I want to find the share of Mn replaced by Fe at which LiMnAsO4 (Pnma) has a lattice parameter c of 4.9722 Å, within 0.0007 Å. For this, I run CHGNet 0.3.0 calculations in the chgnet package. The protocol allows runs at 0, 25, 50, 75 and 100 % and at no other settings.

I begin with a run at 25 % and obtain 4.9699 Å. The value is too low, but I do not yet know the direction. At 0 %, I obtain 4.9726 Å. The target of 4.9722 Å is reached at 0 %, with 4.9726 Å. This concludes the search after two runs.